What strain along [0001] under uniaxial stress gives BN (wurtzite) the minimum direct gap we are after

Our target is a minimum direct gap of 7.8 eV for BN (wurtzite), within 0.1 eV, and the setting to vary is the strain along [0001] under uniaxial stress. Each run is an r2SCAN calculation in GPAW. Any answer has to come from a short list, since runs are available at 0, +1.2, +2.4 and +3.6 % and nowhere in between.

At 0 %, the starting point, the result is 9.0 eV. The search began at an extreme setting, and the result came out too high. That leaves settings on one side only. Trying +2.4 % next gives 8.3 eV.

Drawing a straight line through the two most recent results puts the target near +4.1 %. We run at +3.6 %, the closest setting on offer, and get 7.8 eV. The result is within the tolerance, so the search finishes after three runs.